## Picking one of the crystals that contain indium by its effective hole mass

We want to find, among 10 crystals that contain indium, one with an effective hole mass of 0.24 mₑ, give or take 0.01 mₑ. I calculate the effective hole mass with r2SCAN+D3(BJ) in GPAW for one candidate after the other. Here is the minimum direct gap of each candidate, as known from earlier calculations:

```
candidate	structure	minimum direct gap (eV)
Ga5InS6	Cm	2.0
In8Te4Se3S	P3m1	0.4
GaIn3Te4	Pm	0.6
In8Se7S	Pm	0.9
Al3InAs2P2	P3m1	1.5
Ga2In2SeS3	Cm	1.4
GaIn3S4	P3m1	1.3
In4TeSeS2	Cm	1.0
In3AsP2	Imm2	0.8
GaIn3Se3S	Cm	0.9
```

What helps here is that, for crystals that contain indium, earlier results show a larger minimum direct gap mostly going with a larger effective hole mass. I picked candidates on that basis.

1. Starting with Ga2In2SeS3, the result was 0.37 mₑ.
2. Since the result is above the target, I moved to a smaller minimum direct gap and took In3AsP2 (0.8 eV), which gave 0.14 mₑ.
3. A straight line through the last two results puts the target at a minimum direct gap of about 1.1 eV. Of the candidates left, In4TeSeS2 comes nearest, at 1.0 eV, and it gave 0.31 mₑ.
4. Too high, so the search moved to a smaller minimum direct gap. The next candidate, In8Se7S with 0.9 eV, gave 0.24 mₑ.

That matches the target of 0.24 mₑ within the tolerance, so this is the crystal I was looking for. It took four runs to find it.